### Lattice parameter a of LaYAl2O6 (Imm2) as a function of pressure

The question addressed here is at which pressure the lattice parameter a of LaYAl2O6 (Imm2) comes to 5.2382 Å, allowing a deviation of 0.0050 Å. Calculations with LAK, run in VASP, are used to answer it. Runs can be carried out at 0, 3, 6, 9 and 12 GPa and at no other settings.

A first calculation at 0 GPa returns 5.3356 Å. The result up to here was too high. Given that pressure usually shortens the lattice parameters, the appropriate next setting was 6 GPa, and it gave 5.2853 Å. A straight line through the last two runs reaches the target at about 11.6 GPa. The nearest available setting is 12 GPa, and the run there gives 5.2404 Å. This meets the target of 5.2382 Å within the tolerance, and the search stopped after three runs in total.

The following table records each of the runs described above, kept in the order in which they were made.

```
pressure (GPa)   a (Å)
0               5.3356
6               5.2853
12              5.2404
```